At which pressure does the band gap of B2O3 (Cmc2_1) come to 8.82 eV, within 0.02 eV? Calculations with PBEsol in the unnamed code answer the question. The data set contains runs at -2, -1, 0, 0.3, 0.7, 1.5, 3, 5, 7.5 and 10 GPa only.

We start at 0 GPa and obtain 8.42 eV.

The value lies below the target. A single run cannot tell the direction, so we try 0.3 GPa next and obtain 8.43 eV.

A linear estimate from the last two runs puts the target near 12.00 GPa. We run at 10 GPa, the closest setting available, and obtain 8.86 eV.

The target lies between the results at 0.3 GPa and 10 GPa, so the next run goes to 3 GPa, between them. It gives 8.59 eV.

Since the results at 3 GPa and 10 GPa bracket the target, we run at 7.5 GPa, which lies in between, and obtain 8.81 eV.

This value falls within the tolerance of the target, so the search ends here after five runs.